### The volume per atom of VO2 (rutile) as a function of share of V replaced by Sn

The target is a volume per atom of 12.67 Å³ for VO2 (rutile), within 0.10 Å³. We calculate with PBE in VASP to locate the share of V replaced by Sn that gives it. Runs are available at 0, 25, 50, 75 and 100 % and at no other setting.

A first calculation at 75 % gives 11.99 Å³. The result is too low. One point does not fix the direction, so we test 50 %, which yields 11.34 Å³. Since the result moves away from the target, we turn to the other side and run at 100 %, which gives 12.62 Å³. The value is close enough to the target, so the search concludes after three runs.

The following table records all runs of this study in the sequence in which we perform them.

| share replaced (%) | volume per atom (Å³) |
|---|---|
| 75 | 11.99 |
| 50 | 11.34 |
| 100 | 12.62 |